Which strain along [001] under uniaxial stress brings the band gap of Ge3SnO8 (P2) to 1.243 eV, give or take 0.020 eV? Runs with optB88-vdW in CP2K 2026.2 settle it. The available runs cover -2, -1, 0, +1 and +2 % and nothing in between.

Starting from 0 %, the calculation gives 1.108 eV. To see which way the value moves after a first result that is too low, we add a run at -1 % and obtain 1.185 eV. A straight line through the last two runs reaches the target at about -1.8 %. The nearest available setting is -2 %, which gives 1.255 eV. This result falls inside the tolerance, and the search stops here.